Search among crystals of four elements for a given minimum direct gap

This experiment searches 10 crystals of four elements for a minimum direct gap of 5.647 eV, with a tolerance of 0.100 eV. The minimum direct gap of each candidate is obtained separately with M08-HX in VASP. The structures used here come from an earlier relaxation carried out with r2SCAN. Below is the known mean atomic mass of every candidate.

| candidate | structure | mean atomic mass (u) |
|---|---|---|
| Zn4Te2SeS | P3m1 | 78.47 |
| CuCSN | P6_3mc | 30.41 |
| Hg4Te2SeS | P3m1 | 146.07 |
| Ga4SbAs2P | R3m | 72.68 |
| Cd4Te2SeS | P3m1 | 101.98 |
| Al4SbAs2P | R3m | 51.31 |
| In2CdGeAs4 | I-42m | 89.30 |
| CuSeCN | P6_3mc | 42.13 |
| CuCNO | P6_3mc | 26.39 |
| In4SbAs2P | R3m | 95.23 |

Earlier work on crystals of four elements shows that a higher mean atomic mass is mostly found together with a smaller minimum direct gap, and this is used to direct the search. CuSeCN is calculated first, giving a minimum direct gap of 5.106 eV. This is too low, so a crystal with a lower mean atomic mass is taken next: CuCSN, with 30.41 u. It gives 5.705 eV. The crystal sought has thus been found, and the search is complete.